### Finding the pressure that sets the lattice parameter c of MnNiSi (P6_3/mmc)

Goal: find the pressure that gives MnNiSi (P6_3/mmc) a lattice parameter c of 4.9968 Å, to within 0.0070 Å. Each run is a PBEsol calculation in VASP. The search is limited to 0, 1.5, 3 and 6 GPa. Runs at other settings are not possible.

At 0 GPa, the first run gives 5.0453 Å. The current value is too high, and pressure usually shortens the lattice parameters. We therefore try 1.5 GPa and get 5.0283 Å. A straight line through the last two runs reaches the target near 4.3 GPa. The closest available setting is 3 GPa, which gives 5.0126 Å. The value moved toward the target but stopped short. At 6 GPa, further on, it is 4.9788 Å. No setting meets the target. 3 GPa and 6 GPa are neighbours, and the target of 4.9968 Å lies between their results. Neither is within the tolerance. The closest is 3 GPa, with 5.0126 Å. A straight line between the two reaches 4.9968 Å at about 4.4 GPa.